For Al2GaAs3 (I-4m2), the goal is a volume per atom of 24.1 Å³ within 0.1 Å³, and the biaxial strain in the (001) plane that gives it is sought through PBE calculations in VASP 6.6.1. The available settings were limited to -2, -1, 0, +1 and +2 %.

With the setting at 0 %, the first result is 23.6 Å³.

With the value too low, the choice of the next setting follows from the fact that stretching a crystal usually gives it more volume. It is +1 %, with a result of 23.9 Å³.

Drawing a straight line through the last two results puts the target at about +1.7 %. Of the available settings, +2 % is nearest, and it gives 24.1 Å³.

Here the target of 24.1 Å³ is met within the tolerance, after three runs in total.

Below, the runs are collected in the order in which they were performed.

| strain (%) | volume per atom (Å³) |
|---|---|
| 0 | 23.6 |
| 1 | 23.9 |
| 2 | 24.1 |